The aim here is to find the biaxial strain in the (0001) plane at which FeSn (P6/mmm) attains a density of 7.7 g/cm³, to within 0.1 g/cm³. The answer comes from calculations with PBE, run in VASP. Calculations are available only at the following settings: -1.2, 0, +1.2 and +2.4 %.

A first calculation at 0 % yields 8.0 g/cm³. It is well established that stretching a crystal usually lowers its density. As the current result was too high, the setting +1.2 % was the sensible next choice, and it returned 7.9 g/cm³. The change was in the right sense but too small, and the search proceeds further, to +2.4 %, where the result is 7.7 g/cm³. The result falls within the tolerance, which concludes the search.